Search over biaxial strain in the (0001) plane for TiNbAlC (P-3m1), target strain normal to the plane 0.90 % within 0.09 %, using PBE in VASP. Only -1.5, -0.75, +0.75 and +1.5 % are available as settings.

Run 1, at +1.5 %, gives -0.87 %.

The value is too low. Since a crystal that is stretched in a plane usually gets thinner across it, the next setting is +0.75 %, which gives -0.44 %.

A straight line through the last two results points to about -1.59 %. -1.5 % is the nearest setting and gives 0.86 %.

The target of 0.90 % is met within tolerance, so the search stops here.